# A target shear modulus among crystals of space group P6_222

The question is which of 8 crystals of space group P6_222 has a shear modulus of 131 GPa, within 4 GPa. We calculate the shear modulus with PET-OMAD-S in UPET, one candidate at a time.

Each candidate's formation energy is already known from earlier calculations, and the table shows them.

| candidate | formation energy (eV/atom) |
|---|---|
| SrPt2Si | −0.9811 |
| TaSi2 | −0.5817 |
| WPb2 | 1.0438 |
| MoSi2 | −0.5763 |
| WSn2 | 0.4132 |
| NbGe2 | −0.4517 |
| MoSn2 | 0.0998 |
| MoPb2 | 0.6781 |

The choice is guided by earlier results for crystals of space group P6_222, in which a higher formation energy mostly came with a lower shear modulus. So we try WPb2 first, and the shear modulus is 39 GPa. The value is below the target, so we move to TaSi2, with its lower formation energy of −0.5817 eV/atom. It gives 127 GPa. That meets the target of 131 GPa within the tolerance, so this crystal is the answer. The search took two runs.